This search determines which of 12 crystals that contain calcium reaches a minimum direct gap of 2.150 eV within 0.080 eV. The minimum direct gap is obtained with PBEsol in GPAW, for one candidate per run.

Table: formation energy of each candidate, taken from earlier calculations.

```json
[
  {"candidate": "Ca2SO", "structure": "P4/mmm", "formation energy (eV/atom)": -2.34},
  {"candidate": "CaAl2S4", "structure": "spinel", "formation energy (eV/atom)": -1.30},
  {"candidate": "CaTeO3", "structure": "P2_1/m", "formation energy (eV/atom)": -1.98},
  {"candidate": "BaCaW2O8", "structure": "I-4", "formation energy (eV/atom)": -2.65},
  {"candidate": "Ca3BiCl3", "structure": "Pm-3m", "formation energy (eV/atom)": -1.83},
  {"candidate": "CaZr2PbO6", "structure": "P4mm", "formation energy (eV/atom)": -2.90},
  {"candidate": "Ca3SeO2", "structure": "I4/mmm", "formation energy (eV/atom)": -2.38},
  {"candidate": "CaSn2PbO6", "structure": "P4mm", "formation energy (eV/atom)": -1.82},
  {"candidate": "CaMgAsI", "structure": "Pmm2", "formation energy (eV/atom)": -0.91},
  {"candidate": "Ca2ZnCl2O2", "structure": "I4/mmm", "formation energy (eV/atom)": -2.29},
  {"candidate": "Ca2TaBiO6", "structure": "Fm-3m", "formation energy (eV/atom)": -2.31},
  {"candidate": "CaLi3GaTe4", "structure": "P-43m", "formation energy (eV/atom)": -0.71}
]
```

For crystals that contain calcium, earlier results indicate that formation energy and minimum direct gap mostly move in opposite directions: a higher formation energy goes with a smaller minimum direct gap. This relation is used to select candidates.

The first candidate is Ca3SeO2. Its minimum direct gap is 2.246 eV. Above target. Selecting a higher formation energy: Ca2TaBiO6, formation energy −2.31 eV/atom, result 1.718 eV. Since the value falls short of the target, the search moves to a lower formation energy. Ca2SO, at −2.34 eV/atom, gives 2.221 eV. With 2.221 eV, Ca2SO fulfils the condition, and the search ends after three runs.